**Matching a required change in volume per atom within lead-doped crystals**

To find a change in volume per atom of 3.263 % within 0.200 % among 16 lead-doped crystals, the candidates are calculated one by one with PBE in VASP 6.6.1.

Earlier calculations provide the distance to the site's neighbours for all candidates. These values are collected below.

```
candidate    crystal structure                                                                 defect  mean distance to neighbours (Å)
Zr2Ti3N5                  C2/m                                             Pb-doped, cell of 30 atoms                           2.4225
AlBO3                     R-3c                                             Pb-doped, cell of 40 atoms                           2.2846
CuInS2                   I-42d                                             Pb-doped, cell of 32 atoms                           2.7290
InHg                      R-3m                                             Pb-doped, cell of 32 atoms                           3.2649
GaFe3O6                     R3                                             Pb-doped, cell of 40 atoms                           2.2624
Ga3In3Sb4P2               C222                                             Pb-doped, cell of 24 atoms                           2.9180
B6P                       R-3m                                             Pb-doped, cell of 28 atoms                           2.1536
KSrVO4                    Pnma                                             Pb-doped, cell of 28 atoms                           2.6647
Cr2Al                   I4/mmm                                             Pb-doped, cell of 27 atoms                           2.8188
BaSr2P2O8                 R-3m                                             Pb-doped, cell of 26 atoms                           2.7936
YPtSb             half-Heusler                                             Pb-doped, cell of 24 atoms                           2.9098
AlGaBiSb                  P3m1  Pb-doped, +0.75% biaxial strain in the (0001) plane, cell of 36 atoms                           2.9979
In2S3                     R-3c                                             Pb-doped, cell of 30 atoms                           2.8267
ZrSe                 NiAs type                                             Pb-doped, cell of 36 atoms                           2.9622
AlInCdO4                   R3m                                             Pb-doped, cell of 28 atoms                           2.2323
SiSnC2                     R3m                                             Pb-doped, cell of 28 atoms                           2.3051
```

For lead-doped crystals, earlier results indicate that the distance to the site's neighbours and the change in volume per atom mostly move in opposite directions: a larger distance to the site's neighbours tends to accompany a smaller value of change in volume per atom. The choice of candidates follows this.

The calculation for Pb-doped KSrVO4, taken first, yields 0.691 %.

The result lies below the target. The search therefore moves to Pb-doped GaFe3O6, whose distance to the site's neighbours is smaller at 2.2624 Å, and obtains 3.402 %.

With this result the search for a crystal matching 3.263 % is complete.